### In search of the right biaxial strain in the (001) plane: the band gap of KLaZr2O6 (I-42m)

My question here is simple: what biaxial strain in the (001) plane brings the band gap of KLaZr2O6 (I-42m) to 4.00 eV, give or take 0.03 eV? To find out, I ran r2SCAN calculations in VASP 6.6.1. Only the following settings could be computed: -2.4, -1.2, 0, +1.2 and +2.4 %.

At 0 %, the result is 4.22 eV.
That is too high, and one run does not tell me which way to go, so I tried −2.4 % next. It gives 4.39 eV.
A straight line through the last two runs reaches the target at about +3.1 %. The nearest setting available is +2.4 %, and it gives 3.95 eV.
The target falls somewhere between 0 % and +2.4 %. At +1.2 %, between the two, I get 4.08 eV.
So the target of 4.00 eV cannot be hit with the settings on offer. It lies between the results for the neighbours +1.2 % and +2.4 %, neither within the tolerance. The best of the two is +2.4 %, with 3.95 eV. If the value changed in a straight line between them, it would reach the target at about +1.9 %.